A search over strain along [001] under uniaxial stress for the wanted transverse strain of NiPt3Si2Ge2 (Pm)

Take NiPt3Si2Ge2 (Pm). We change its strain along [001] under uniaxial stress until the transverse strain is 0.82 %, within 0.08 %. The calculations are revPBE, done in SIESTA. Nothing between the listed points is computed. The available settings are -2.4, -1.2, +1.2 and +2.4 %.

First try: +1.2 %. That gives −0.41 %. The value came out too low. What we know is that a crystal that is stretched in one direction usually shrinks across it. So −2.4 % is the sensible next step. It gives 0.83 %. This meets the target 0.82 % within the tolerance. No more runs are needed. If we interpolate between the runs, we get about −2.37 % for exactly 0.82 %.